## Strain along [0001] under uniaxial stress needed for a target uniaxial stress in TaAgO3 (R-3c)

Target: a uniaxial stress of -2.374 GPa for TaAgO3 (R-3c), within 0.200 GPa. Setting varied: strain along [0001] under uniaxial stress. Method: revTPSS in VASP 6.6.1. The data set covers -1.5, -0.75, +0.75 and +1.5 % and no other settings.

The first run, at -0.75 %, gives -1.193 GPa.

The current value is too high. The next setting is -1.5 %, because more stretching needs more tensile stress. The result is -2.385 GPa.

This is within the tolerance. The search ends here.

An interpolation between the runs gives exactly -2.374 GPa at about -1.493 %.